# A search among crystals of space group I-42m that contain bismuth for a given lattice parameter a

Calculations with PBEsol in VASP 6.6.1 are made one candidate at a time to find which of 10 crystals of space group I-42m that contain bismuth has a lattice parameter a of 6.8477 Å, within 0.0600 Å.

For every candidate, the mean atomic mass is known in advance, as listed here.

```
candidate   mean atomic mass (u)
Al4Bi2SbP                  84.83
NaAg2BiTe4                119.76
GaIn3Bi4                  156.26
In4BiP3                    95.15
KGe2BiO6                   48.93
NaTi2BiO6                  42.37
KZr2BiO6                   52.65
Cu3BiTe4                  113.75
Cu3BiO4                    57.95
ZrPbBi2O6                  81.24
```

Among crystals of space group I-42m that contain bismuth, those with a higher mean atomic mass have mostly had a larger lattice parameter a in earlier results, and the search uses this as a guide.

The search starts with Cu3BiTe4, which gives 6.0683 Å. The result is too low. The next candidate, GaIn3Bi4, has a higher mean atomic mass (156.26 u) and gives 6.8181 Å. This crystal therefore meets the criterion, and the search stops after two runs.